The task was to find, by calculation with PBEsol in Quantum ESPRESSO, the biaxial strain in the (110) plane at which GeO2 (rutile) has a mean nearest-neighbour distance of 1.8911 Å within 0.0009 Å. I should say that runs are possible at 0, +0.5, +1 and +1.5 % and at nothing in between.

At 0 %, the first calculation gave 1.8854 Å. Up to now the value is too low. It is known that stretching a crystal usually moves its atoms apart. Following that, the search moves on to +0.5 %, where the result is 1.8913 Å. This result is close enough to 1.8911 Å, so no further runs are needed. The search took two runs in total.